There are 15 crystals of two elements to choose from. The target is a volume per atom of 21.3 Å³, with a tolerance of 0.6 Å³. The candidates are calculated one after another with revTPSS in VASP 6.6.1. The mean atomic mass does not need to be calculated. The table lists it for every candidate.

| candidate | structure | mean atomic mass (u) |
|---|---|---|
| AuSn4 | Ccce | 134 |
| HgPb | WC type | 204 |
| V3Pd2 | I4/mmm | 73 |
| Au2Pb | cubic Laves | 200 |
| Ti3Al | Cu3Au type | 43 |
| Ta3Al5 | P4/mmm | 85 |
| GaN | NiAs type | 42 |
| NbRe2 | I4/mmm | 155 |
| AgSn | NiAs type | 113 |
| CaSi | Cmcm | 34 |
| MgO | rock salt | 20 |
| BAs | zinc blende | 43 |
| Al12W | Im-3 | 39 |
| AlN | wurtzite | 20 |
| LaN | rock salt | 76 |

The choice of candidate follows earlier results. For crystals of two elements, the mean atomic mass and the volume per atom mostly rise together. The first candidate is MgO. Its volume per atom comes out as 9.4 Å³. Since the value is too low, the search moves to a higher mean atomic mass. The next candidate is NbRe2, with 155 u. It gives 15.6 Å³. This is too low. The next choice is HgPb, which has a higher mean atomic mass of 204 u. Its result is 26.7 Å³. The last two results define a straight line. On this line, the target lies at a mean atomic mass of about 180 u. The next candidate is Au2Pb, with 200 u. It gives 21.0 Å³. The target of 21.3 Å³ is met within the tolerance. The search over crystals took four runs.